At what pressure does AlGaPN (R3m) reach a maximum zone-centre phonon frequency without LO shift of 581.9 cm⁻¹, within 2.0 cm⁻¹? I worked it out with r2SCAN calculations in VASP 6.6.1. The only settings I can do runs at are 0, 2.5, 5 and 10 GPa.

I started at 0 GPa and got 560.3 cm⁻¹.
A run at one limit of the range gave a value that is too low. The search can only move inward from there. Next comes 2.5 GPa, with a result of 571.0 cm⁻¹.
A straight line through the last two runs reaches the target at about 5.0 GPa. The nearest setting I can use is 5 GPa, which gives 581.0 cm⁻¹.
That is within the tolerance, so I stopped there.